Setting the volume per atom of WMo3Se8 (Pmm2) by varying the biaxial strain in the (010) plane

The question is this. At which biaxial strain in the (010) plane does the volume per atom of WMo3Se8 (Pmm2) reach 20.3 Å³, within 0.1 Å³? Calculations with GFN1-xTB in tblite will answer it. Calculations are available only at the following settings: -1.5, -0.75, 0, +0.75 and +1.5 %.

The first run, at -1.5 %, gives 19.2 Å³.

So far the result is too low. It is known that stretching a crystal usually gives it more volume. The search therefore moves to 0 %. The value there is 19.7 Å³.

The last two runs define a straight line. It meets the target at roughly +1.80 %. The closest setting available is +1.5 %, with a result of 20.3 Å³.

The target of 20.3 Å³ is thus met. The search required three runs.